Finding the pressure that gives Cu2O (Pn-3m) a chosen lattice parameter a

Our question: at what pressure does the lattice parameter a of Cu2O (Pn-3m) reach 4.2342 Å, within 0.0080 Å? We answer it with r2SCAN calculations in VASP. Our choice is limited to 0, 4, 8, 12 and 16 GPa. Any other setting is outside what we can compute.

First try: 0 GPa. This gives 4.2570 Å.

Physics tells us that pressure usually shortens the lattice parameters. The value is too high, so we step to 4 GPa. The result is 4.2164 Å. The search ends without a match. Settings 0 GPa and 4 GPa are neighbours, and the target of 4.2342 Å falls between their results. Neither result is close enough. The nearer one is 4 GPa, at 4.2164 Å. Drawing a straight line between them, we would expect the target at about 2.2 GPa.